The biaxial strain in the (0001) plane at which W2Mo2Se3S5 (P3m1) reaches a set volume per atom

Runs with PET-MAD-S 1.6+D3(BJ) in UPET are used to find the biaxial strain in the (0001) plane at which W2Mo2Se3S5 (P3m1) reaches a volume per atom of 20.05 Å³. A deviation of up to 0.06 Å³ is accepted. Calculations are available only at 0, +1.2, +2.4 and +3.6 %.

Run 1 is at +2.4 % and gives 19.64 Å³.

A result that is too low calls for a change of setting. The change is chosen because stretching a crystal usually gives it more volume. +3.6 % is taken next. It yields 20.03 Å³.

With 20.03 Å³, the run at +3.6 % is within the tolerance. The search ends here.